Search among 8 crystals of space group I-42d for a band gap of 1.85 eV within 0.06 eV, calculating one candidate at a time with r2SCAN in the unnamed plane-wave code.

Each candidate already has a calculated volume per atom, listed below.

```
candidate	volume per atom (Å³)
CdSiAs2	23.946
ZnSnAs2	25.290
BeSnSb2	28.168
RbPH2O4	13.000
Zr2HfN4	15.677
Lu2GeTe	35.455
GaAuSe2	24.537
Zn2TeSe	25.522
```

The choice is guided by earlier results for crystals of space group I-42d: where the volume per atom is larger, the band gap is mostly smaller.

GaAuSe2 first: 0.00 eV.

That is too low, so the next candidate has a smaller volume per atom: Zr2HfN4, with 15.677 Å³. It gives 1.88 eV.

That meets the target. The search ends with this crystal after two runs.